## Finding the biaxial strain in its plane that gives HfSeS (single layer) the wanted ionisation energy

For HfSeS (single layer), the ionisation energy should come to 5.87 eV, within 0.01 eV, and the task is to find the biaxial strain in its plane that does this. Calculations are made with PBEsol in VASP. The setup allows runs at 0, +0.8, +1.6 and +2.4 %, with no settings in between or beyond these.

The first run, at 0 %, gives 5.70 eV. The value from the first run, taken at an end of the range, was too low. The settings left to try all lie on the same side of it. Of these, +0.8 % is next, with a result of 5.78 eV. The straight line through the two latest points crosses the target at roughly +1.70 %. At +1.6 %, the nearest setting, the value is 5.85 eV. The last step went the right way but not far enough, so the next run is at +2.4 %. It gives 5.92 eV. No setting reaches the target of 5.87 eV within the tolerance. The neighbouring settings +1.6 % and +2.4 % give results on either side of it, but neither is close enough. The closest is +1.6 %, with 5.85 eV. A straight line between the two results reaches the target at about +1.83 %.

The table below lists all runs described above, in the order in which they were made.

| strain (%) | ionisation energy (eV) |
|---|---|
| 0 | 5.70 |
| 0.8 | 5.78 |
| 1.6 | 5.85 |
| 2.4 | 5.92 |